### Which strain along [0001] under uniaxial stress gives In2S3 (R-3c) the minimum direct gap we want

The question here is at which strain along [0001] under uniaxial stress the minimum direct gap of In2S3 (R-3c) reaches 1.76 eV, within 0.01 eV. We answer it with GLLB-SC calculations in GPAW 26.7.0. We relaxed the structures with HSE06 first and then ran the calculations on them. The available settings are -0.75, 0, +0.75 and +1.5 %, and no others can be run.

The first run, at 0 %, gives 1.80 eV. The value is too high, but one run does not show the direction. We try -0.75 % next and get 1.84 eV. Drawing a straight line through the last two results puts the target near +0.75 %. We run the closest setting, +0.75 %, and get 1.76 eV. This is close enough to the target of 1.76 eV, which ends the search after three runs.